# Matching a set density within crystals that contain tellurium

Candidates: 11 crystals that contain tellurium. Target: a density of 4.217 g/cm³, within 0.100 g/cm³. Method revPBE, code SIESTA, one candidate per run. The table below lists the mean atomic mass already known for each candidate.

```json
[
  {"candidate": "Zn3Cd2TeSe4", "structure": "Imm2", "mean atomic mass (u)": 86.44},
  {"candidate": "KInTeS", "structure": "Pmm2", "mean atomic mass (u)": 78.39},
  {"candidate": "ScGeSbTe4", "structure": "I-4m2", "mean atomic mass (u)": 107.11},
  {"candidate": "Pb3TeSeS", "structure": "Imm2", "mean atomic mass (u)": 143.37},
  {"candidate": "Zn5Te2Se2S", "structure": "R3m", "mean atomic mass (u)": 77.21},
  {"candidate": "Cd2TeSe", "structure": "P3m1", "mean atomic mass (u)": 107.85},
  {"candidate": "Zn6TeS5", "structure": "P3m1", "mean atomic mass (u)": 56.68},
  {"candidate": "Hg6TeS5", "structure": "P3m1", "mean atomic mass (u)": 124.29},
  {"candidate": "Mg3Cd2Te3Se2", "structure": "Cm", "mean atomic mass (u)": 83.85},
  {"candidate": "Hg3TeSeS", "structure": "P3m1", "mean atomic mass (u)": 140.07},
  {"candidate": "Mg2Hg2TeSe3", "structure": "Cm", "mean atomic mass (u)": 101.79}
]
```

Earlier results for crystals that contain tellurium show that those with a higher mean atomic mass mostly have a higher density. This guides the choice. Run 1 is Zn3Cd2TeSe4. Its density is 4.988 g/cm³. Since the value is above the target, a candidate with a lower mean atomic mass follows: Zn5Te2Se2S, at 77.21 u. Result: 4.956 g/cm³. To bring the value down, Zn6TeS5 is taken next, with a lower mean atomic mass of 56.68 u. It gives 4.144 g/cm³. This crystal meets the criterion, so no further candidates are checked.